The target was a maximum atomic spin moment of 0.765 μB for Ti2TaCo8W (R3m), within 0.020 μB, reached by varying the biaxial strain in the (0001) plane. The calculations used PBE in VASP. Runs were possible only at -1, 0, +1 and +2 %.

The search started at 0 %, which gave 0.442 μB. The value was below the target. With a single run the direction was unknown, so a second run followed at −1 %, giving 0.312 μB. A straight line through the two latest runs gave about +2.5 % for the target, so the next run was at +2 %, the closest available. It gave 0.778 μB. As this lay within the tolerance, the search stopped here, having used three runs.